How to find the pressure that gives Ti2AlN (P6_3/mmc) a wanted phonon-limited resistivity at 300 K

We want to find the pressure at which Ti2AlN (P6_3/mmc) has a phonon-limited resistivity at 300 K of 13.9 μΩ cm, allowing 0.2 μΩ cm either way. Each run is a calculation with PBEsol in the unnamed plane-wave code. Runs are available at 0, 5, 10 and 15 GPa and at no other settings.

Our starting point is 0 GPa, which gives 18.1 μΩ cm. The value from the first run, made at the end of the range, is too high. The remaining settings all lie on one side, so 10 GPa comes next. It yields 14.9 μΩ cm. A straight line through the last two runs reaches the target at about 13.1 GPa. The nearest available setting is 15 GPa, which gives 13.9 μΩ cm. We are now close enough to the target of 13.9 μΩ cm, and the search is complete after three runs.

The runs described so far are summarised below, in the order in which they were done.

| pressure (GPa) | resistivity from phonons at 300 K (μΩ cm) |
|---|---|
| 0 | 18.1 |
| 10 | 14.9 |
| 15 | 13.9 |